11 crystals that contain cobalt are candidates. Goal: volume per atom 19.62 Å³ within 0.30 Å³. The volume per atom of each is computed in turn with AM05 in VASP 6.6.1. For each candidate the mean atomic mass is known in advance:

```
candidate     structure  mean atomic mass (u)
CoNi2Ru           F-43m                 69.35
TiNbAl2Co4       P4/mmm                 53.81
In2Co6CN          Fm-3m                 60.93
ZnCoTe2           P-3m1                 94.88
CoPd3Te2SeS        P3m1                 93.05
Co2MoB4            Immm                 36.72
CoPd            WC type                 82.68
CoRuSi4          P4/mmm                 45.39
Al6Co2RhRu3        Cmmm                 57.16
CoCu3              R-3m                 62.39
TiCo3        Cu3Au type                 56.17
```

Earlier results for crystals that contain cobalt show that those with a higher mean atomic mass mostly have a larger volume per atom. This guides the choice of candidates.

CoPd3Te2SeS is calculated first: 17.98 Å³.

The value is too low. ZnCoTe2, with a higher mean atomic mass of 94.88 u, comes next and gives 19.52 Å³.

This crystal is the one sought. Search complete.